## Tuning the electron affinity of InCl (single layer) by share of Cl replaced by Br

For InCl (single layer), we look for the share of Cl replaced by Br that gives an electron affinity of 2.723 eV within 0.007 eV, using PBEsol calculations in Quantum ESPRESSO 7.5. We restrict the calculations to the settings 0, 25, 75 and 100 %, since the setup admits no others.

The first run, at 25 %, gives 2.593 eV. Too low. A single run gives no direction, so we add a run at 100 %, which yields 2.720 eV. This is close enough to the target of 2.723 eV, and the protocol ends after two runs.